**Search over thickness of a film with (11-20) faces for a set electron affinity of LiCuBrCl (P3m1)**

At what thickness of a film with (11-20) faces does the electron affinity of LiCuBrCl (P3m1) reach 3.19 eV, within 0.03 eV? To be settled by PBEsol calculations in GPAW. The available settings are 3.9, 7.8, 11.6 and 15.5 Å. No runs are possible between or beyond them.

Began at 7.8 Å and got 2.91 eV.

That is below the target. With only one point the direction is unclear, so a second run at 11.6 Å, giving 3.12 eV.

Moving on in the same direction to 15.5 Å, since the last step fell short, gives 3.20 eV.

That meets the target of 3.19 eV within tolerance. No further runs needed.